## Finding the share of In replaced by Al at which GaInSb2 (P3m1) reaches a given Young's modulus

We searched for the share of In replaced by Al that brings the Young's modulus of GaInSb2 (P3m1) to 63.4 GPa within 0.6 GPa, using PET-OMAD-S in UPET. Runs are available only at 0, 33.3, 66.7 and 100 %.

The run at 33.3 % comes first and gives 58.0 GPa. That is too low, and one run does not show which way to go, so a second run follows at 100 %. It gives 67.0 GPa.

A straight line through the last two runs reaches the target near 73 %. The nearest available setting, 66.7 %, gives 63.4 GPa. This lies close enough to the target of 63.4 GPa, and the search is complete after three runs.

The full sequence of runs is given below.

<table>
<tr><th>share replaced (%)</th><th>Young's modulus (GPa)</th></tr>
<tr><td>33.3</td><td>58.0</td></tr>
<tr><td>100</td><td>67.0</td></tr>
<tr><td>66.7</td><td>63.4</td></tr>
</table>